# The maximum zone-centre phonon frequency without LO shift of crystals of space group P6_3mc and the search for a match

We look among 10 crystals of space group P6_3mc for a maximum zone-centre phonon frequency without LO shift of 562.65 cm⁻¹, within 20.00 cm⁻¹. The maximum zone-centre phonon frequency without LO shift is computed for a single candidate at a time, using PBE in the unnamed code. Past calculations have worked out the volume per atom for each of these crystals. The table below collects them.

| candidate | volume per atom (Å³) |
|---|---|
| WSiC2 | 11.8 |
| La4CdS6O | 22.8 |
| HfC | 15.8 |
| AlGa2N3 | 11.4 |
| SnC | 16.4 |
| TiNbAlC | 14.3 |
| La4MgS6O | 22.5 |
| ScGa2N3 | 12.7 |
| NaSnP | 26.2 |
| ZnSe | 23.6 |

The choice follows a trend seen in earlier results for crystals of space group P6_3mc. In these crystals, the maximum zone-centre phonon frequency without LO shift mostly falls as the volume per atom rises. A larger volume per atom usually means a lower maximum zone-centre phonon frequency without LO shift. AlGa2N3 comes first. It gives 785.36 cm⁻¹. That is too high. So the next crystal should have a larger volume per atom. We pick SnC, with 16.4 Å³. It gives 630.99 cm⁻¹. The result is above the target. We turn to a crystal with a larger volume per atom: La4MgS6O, at 22.5 Å³. Its result is 361.48 cm⁻¹. So the search comes up empty. The wanted volume per atom should sit between 16.4 Å³ and 22.5 Å³. That follows from the results so far and from the rule that guided the search. But none of the remaining candidates lies in that range. The closest was SnC, with 630.99 cm⁻¹.